Finding a crystal with a chosen shear modulus among crystals that contain silicon

Which of 16 crystals that contain silicon had a shear modulus of 82.3 GPa, within 3.0 GPa? To find out, we calculated the shear modulus of one candidate at a time, using MACE-MPA-0 in MACE 0.3.16.

The following table shows the volume per atom for each candidate, taken from earlier calculations.

```json
[
  {"candidate": "ZrTaSi2", "structure": "R-3m", "volume per atom (Å³)": 17.931},
  {"candidate": "Hf4TiSiGeSnO16", "structure": "Pmmm", "volume per atom (Å³)": 11.443},
  {"candidate": "NbSiCN", "structure": "P4/mmm", "volume per atom (Å³)": 10.663},
  {"candidate": "TiCo2PdSi8", "structure": "P4/mmm", "volume per atom (Å³)": 14.493},
  {"candidate": "Zn2SiGeAs4", "structure": "Pc", "volume per atom (Å³)": 23.003},
  {"candidate": "Lu2Si3O9", "structure": "P6_3/mcm", "volume per atom (Å³)": 13.047},
  {"candidate": "Ta2SiC", "structure": "P4/mmm", "volume per atom (Å³)": 13.666},
  {"candidate": "NiPt7Si5Ge3", "structure": "Pm", "volume per atom (Å³)": 15.453},
  {"candidate": "Si5GeSn2", "structure": "Pm", "volume per atom (Å³)": 24.061},
  {"candidate": "Zr2NiPtSi2", "structure": "P2_1/m", "volume per atom (Å³)": 15.887},
  {"candidate": "PdSi", "structure": "P2_13", "volume per atom (Å³)": 14.154},
  {"candidate": "NaCdAgSiS4", "structure": "I-4", "volume per atom (Å³)": 23.984},
  {"candidate": "Ti3Co3SiGe2", "structure": "P-6", "volume per atom (Å³)": 13.542},
  {"candidate": "HfRuSi", "structure": "half-Heusler", "volume per atom (Å³)": 18.264},
  {"candidate": "CoNiPdSi6", "structure": "Imm2", "volume per atom (Å³)": 14.142},
  {"candidate": "Si6GeSnC6", "structure": "R3m", "volume per atom (Å³)": 12.420}
]
```

We used a trend seen in earlier results for crystals that contain silicon: those with a larger volume per atom mostly had a lower shear modulus. This guided which candidate we picked. The search started with HfRuSi. The calculation gave 46.8 GPa. Too low. We moved to a crystal with a smaller volume per atom and chose Lu2Si3O9, at 13.047 Å³. Its result was 50.0 GPa. This was too low, so next we chose a crystal with a smaller volume per atom: Hf4TiSiGeSnO16, whose volume per atom is 11.443 Å³. It gave 100.5 GPa. Using a linear estimate from the last two results, we expected the target at a volume per atom of about 12.021 Å³. Among the remaining candidates, Si6GeSnC6 was nearest, at 12.420 Å³. It gave 81.8 GPa. That was close enough, and we had found the crystal we were after.